A search among films with (11-20) faces for a given electron affinity

The question is which of 13 films with (11-20) faces has an electron affinity of 0.992 eV, within 0.070 eV. The electron affinity is calculated with HSE06@PBE in GPAW, one candidate at a time. The calculations start from structures relaxed earlier with LDA.

Earlier calculations supply the band gap of the candidates, which the table below collects.

```json
[
  {"candidate": "MgZnO2(11-20)", "crystal structure": "R-3m", "film": "7.4 Å", "band gap (eV)": 2.70},
  {"candidate": "Li2NbBiO6(11-20)", "crystal structure": "R-3", "film": "10.3 Å", "band gap (eV)": 2.53},
  {"candidate": "GaAlP2(11-20)", "crystal structure": "P3m1", "film": "11.5 Å", "band gap (eV)": 2.25},
  {"candidate": "CaHfO2F2(11-20)", "crystal structure": "R3m", "film": "5.5 Å", "band gap (eV)": 6.13},
  {"candidate": "Zn4SeS3(11-20)", "crystal structure": "P3m1", "film": "3.8 Å", "band gap (eV)": 4.22},
  {"candidate": "MgHgSe2(11-20)", "crystal structure": "P3m1", "film": "4.3 Å", "band gap (eV)": 3.03},
  {"candidate": "ZnTe(11-20)", "crystal structure": "wurtzite", "film": "6.4 Å", "band gap (eV)": 2.65},
  {"candidate": "NaNbO3(11-20)", "crystal structure": "R3c", "film": "10.8 Å", "band gap (eV)": 4.55},
  {"candidate": "LiZnSb(11-20)", "crystal structure": "P6_3mc", "film": "8.7 Å", "band gap (eV)": 1.12},
  {"candidate": "MgSnSeS(11-20)", "crystal structure": "R3m", "film": "5.9 Å", "band gap (eV)": 2.28},
  {"candidate": "Li3Sb(11-20)", "crystal structure": "P6_3/mmc", "film": "11.4 Å", "band gap (eV)": 1.17},
  {"candidate": "Sr2CaF6(11-20)", "crystal structure": "P-3m1", "film": "3.9 Å", "band gap (eV)": 7.90},
  {"candidate": "LiGaO2(11-20)", "crystal structure": "R-3m", "film": "8.7 Å", "band gap (eV)": 4.41}
]
```

The choice is guided by earlier results for films with (11-20) faces, in which the electron affinity is mostly smaller where the band gap is larger.

1. The search starts with LiGaO2(11-20), which gives 2.800 eV.
2. Since the result is too high, Sr2CaF6(11-20) is taken next, with its larger band gap of 7.90 eV. It gives 0.968 eV.

The result meets the target of 0.992 eV within the tolerance, so this is the crystal sought.